This search goes through 10 crystals with the rutile structure until one reaches a band gap of 3.72 eV within 0.20 eV. Calculations use PBE+D3(BJ) in the unnamed plane-wave code, one candidate at a time.

The mean atomic mass is available for each candidate beforehand:

```
candidate	mean atomic mass (u)
MgC2	16.11
IrO2	74.74
SiO2	20.03
MgH2	8.77
PbO2	79.73
ZnF2	34.46
MgF2	20.77
SnO2	50.24
TiO2	26.62
GeO2	34.88
```

Earlier results for crystals with the rutile structure show that those with a higher mean atomic mass mostly have a smaller band gap. This guides the choice of the next candidate.

First, MgC2 is calculated, giving a band gap of 2.49 eV.

Too low. The next candidate, MgH2, has a lower mean atomic mass of 8.77 u and gives 3.78 eV.

This crystal meets the target of 3.72 eV within tolerance, so the search stops.